We seek the pressure at which MoSi2 (I4/mmm) has a maximum zone-centre phonon frequency without LO shift of 445.3 cm⁻¹. A deviation of 1.0 cm⁻¹ is accepted. The maximum zone-centre phonon frequency without LO shift is calculated with PBEsol, using VASP 6.6.1. Runs are possible at 0, 3, 6 and 12 GPa, and at no other setting.

The first run, at 6 GPa, gives 452.0 cm⁻¹. The value is above the target. The direction to move is not yet known, so we try 0 GPa. The result is 437.2 cm⁻¹. The last two runs define a straight line. It meets the target at roughly 3.3 GPa. The closest setting available is 3 GPa, with a result of 444.8 cm⁻¹. The target of 445.3 cm⁻¹ is thus met. The search required three runs.